The density of ZrTiO4 (Pmma) is to be brought to 4.45 g/cm³, within 0.01 g/cm³, by choosing the biaxial strain in the (001) plane. Calculations use PBEsol in the unnamed plane-wave code. Only the settings -4.5, -3, -1.5 and 0 % are available for calculation.

Starting at 0 %, the result is 4.41 g/cm³. The search has so far given a value that is too low. We used the fact that stretching a crystal usually lowers its density to choose the next setting. That setting is -3 %. The result is 4.50 g/cm³. A linear estimate gives about -1.3 %. The nearest setting that can be used is -1.5 %. It gives 4.46 g/cm³. This is within the tolerance. The search is complete.